Finding the thickness of a film with (110) faces that brings CdS (zinc blende) to a chosen electron affinity

At which thickness of a film with (110) faces does the electron affinity of CdS (zinc blende) reach 4.71 eV, within 0.03 eV? Calculations with WC in GPAW answer this. The atomic positions and cell shapes are relaxed beforehand with PBEsol. We can compute the crystal only at 6.2, 10.3, 14.4 and 18.6 Å.

At 10.3 Å, the calculation returns 4.44 eV. The value falls short, but a single point gives no direction. A second run at 14.4 Å yields 4.61 eV.

That step helped but fell short, and the next run goes further, to 18.6 Å, yielding 4.71 eV. This one is within the tolerance, and the search finishes.